PET-MAD-S 1.6 calculations in UPET are used to find, among 12 crystals that contain niobium, one with an elastic constant C33 of 134.4 GPa. A result within 20.0 GPa counts as a match. Candidates are calculated one by one.

The formation energies of the candidates come from earlier calculations. They are as follows.

```
candidate,structure,formation energy (eV/atom)
Ti7NbS8,P-6m2,-1.610
TaNb7,I4/mmm,-0.003
ZrNbN2,P4/mmm,-1.521
NbCu2Pt,P4/mmm,-0.060
TiNbSi2,R-3m,-0.392
Zr2TiNbN4,P-6m2,-1.775
Ti3Nb3Al2C4,P3m1,-0.830
Hf3TaNb2C6,P-3m1,-0.937
NbGaS4,R-3m,-0.519
TaNbB2,P4/mmm,-0.695
TaNb2CN2,P-6m2,-1.085
Zr2HfNbN4,P-6m2,-1.805
```

Within crystals that contain niobium, the elastic constant C33 is mostly lower where the formation energy is higher. Earlier results show this trend. It guides which candidate comes next.

The search starts with ZrNbN2. The result is 496.4 GPa. Too high. TiNbSi2 is chosen next for its higher formation energy of -0.392 eV/atom. The result is 163.3 GPa. This is too high. A crystal with a higher formation energy is next: NbCu2Pt, with -0.060 eV/atom. It gives 171.3 GPa. NbCu2Pt did not behave as the rule of thumb expects. Its result went further from the target. So the formation energy alone does not decide. Since the value is too high, we pick a candidate with a higher formation energy. That is TaNb7, at -0.003 eV/atom, which yields 139.4 GPa. The search ends with this crystal, after four runs. Its result is within the tolerance.